At which strain along [100] under uniaxial stress does the density of SrLa2Cu2O6 (I4/mmm) reach 6.81 g/cm³, within 0.01 g/cm³? We answer this with PBEsol calculations in VASP. The available settings are -3, -2, -1 and 0 %, and no others can be used for a run.

At 0 %, the starting point, the result is 6.78 g/cm³. So far the result is too low. We know that stretching a crystal usually lowers its density, and this tells us which side to move to. The next setting is −1 %, and it gives 6.81 g/cm³. At −1 % we get 6.81 g/cm³, which meets the target of 6.81 g/cm³. The search took two runs.